Finding the biaxial strain in the (11-20) plane that gives ZnNiSn2 (P-3m1) the right volume per atom

The aim here is to find the biaxial strain in the (11-20) plane at which the volume per atom of ZnNiSn2 (P-3m1) reaches 18.60 Å³, within 0.02 Å³. Calculations with PBEsol in VASP provide the answer. Because runs can only be performed at -1.5, -1, -0.5 and 0 %, the question comes down to choosing among these settings.

Starting at 0 %, the calculation returns 18.69 Å³. It is known that stretching a crystal usually gives it more volume. Since the value found so far is too high, the search shifts accordingly to -1 %, where the result is 18.49 Å³.

A straight line through the last two runs reaches the target at about -0.45 %. The nearest available setting is -0.5 %, which gives 18.59 Å³. That is within the tolerance, so the search ends there, after three runs.

Here is the full set of runs, in the order in which they were performed.

| strain (%) | volume per atom (Å³) |
|---|---|
| 0 | 18.69 |
| -1 | 18.49 |
| -0.5 | 18.59 |